**Target electronic permittivity for Na3BrCl2 (P-6m2): scan of biaxial strain in the (0001) plane**

Which biaxial strain in the (0001) plane gives Na3BrCl2 (P-6m2) an electronic permittivity of 2.66 within 0.01? Runs with PBEsol in the unnamed plane-wave code answer this. Of all settings, only -3, -1.5, 0, +1.5 and +3 % can be used for runs.

First run at +3 % gives 2.64. Since the first run, at an extreme setting, fell short, the remaining candidates all lie on one side. 0 % gives 2.69. A straight line through the last two results points to about +1.8 %. The nearest setting, +1.5 %, gives 2.66. The search is complete after three runs, as this result lies within tolerance.